**Finding the pressure that gives TaS2 (CdI2 type) a set volume per atom**

Search over pressure for TaS2 (CdI2 type): the volume per atom should come to 17.58 Å³ within 0.40 Å³. Calculations: r2SCAN+rVV10, the unnamed code. Calculations can be done at -1, 0, 3, 7, 15, 30, 50 and 100 GPa only.

Starting at 50 GPa, the result is 13.40 Å³. The last result is too low, and pressure lowers the volume per atom. The next run therefore uses 7 GPa and gives 17.42 Å³. That is near enough to 17.58 Å³, so the search ends after two runs.